The target is a lattice parameter b of 4.099 Å for Sb2TeSe2 (R3m), with a tolerance of 0.005 Å. The share of Se replaced by S is varied, and each setting is calculated with LDA in SIESTA. Only the values 0, 25, 50, 75 and 100 % can be sampled in the calculations.

The first run, at 75 %, gives 4.050 Å. This is too low. One run does not show which way to go, so a second run is made at 50 %. It gives 4.076 Å.

A linear estimate from the last two runs puts the target near 28 %. The closest setting is 25 %. It gives 4.101 Å. This value is close enough to the target. The search is complete after three runs.